Our target is a change in volume per atom of -2.8 % for SrWO4 (I4_1/a), with a tolerance of 0.3 %. The setting we vary is the pressure, and each run uses PET-OMAD-S in UPET. Runs are limited to 2, 4, 6 and 8 GPa, and no other setting can be chosen.

We start at 6 GPa and obtain -7.1 %. That falls short of the target. To learn which way to move, we run a second calculation at 8 GPa and obtain -8.9 %. The linear estimate from the last two runs is about 1.2 GPa, so the next run is at 2 GPa, the nearest available setting. It gives -2.7 %. This meets the target within the tolerance, and the search is complete after three runs.